Number of layers as a control parameter for the minimum direct gap of SnO (Pmn2_1)

The question addressed here is at which number of layers the minimum direct gap of SnO (Pmn2_1) reaches 2.85 eV, within 0.04 eV. It is answered by PBE+D3(BJ) calculations in Quantum ESPRESSO. Runs can be performed at 1, 2, 3 and 4 layers and at no other settings.

The initial run is made at 4 layers and yields 2.02 eV. The search began at an extreme of the available settings. The value obtained there was too low, which leaves only settings on one side. Of these, 2 layers is taken next and gives 2.32 eV.

The last step was in the correct direction but too small. A further step to 1 layer yields 2.84 eV. The result is within the tolerance, so the search is complete after three runs.